Looking through crystals of space group C2/m that contain tungsten for the density of states near the Fermi level we are after

Take 12 crystals of space group C2/m that contain tungsten. We look for a density of states near the Fermi level of 0.42 states/eV per atom, with a tolerance of 0.02 states/eV per atom. We calculate one crystal after another with LDA in SIESTA 5.4.2. The structures were relaxed beforehand. That was done with PBEsol. For each candidate, the mean atomic mass is already known. Here it is:

```
candidate  mean atomic mass (u)
TiW6                      164.4
W3Mo5                     128.9
WP2                        81.9
NbWSi4                     64.8
W2Mo5                     121.1
Ta2WMo2                   147.5
NbAl6W                     54.8
W4Mo                      166.3
NbWGe4                     94.5
ZrW3N4                     87.3
WMoSi4                     65.4
W2MoSi6                    70.2
```

Among crystals of space group C2/m that contain tungsten, earlier results link the two properties. A higher mean atomic mass mostly comes with a higher density of states near the Fermi level. That guides the next choice.

The first candidate is W2Mo5. Its density of states near the Fermi level comes out at 0.57 states/eV per atom. Too high. We move to ZrW3N4, whose mean atomic mass is lower at 87.3 u. That gives 0.49 states/eV per atom. The last two results define a straight line. That line reaches the target near a mean atomic mass of 57.7 u. So we take NbAl6W, at 54.8 u, and get 0.42 states/eV per atom. This meets 0.42 states/eV per atom within the tolerance. So the search has found its crystal.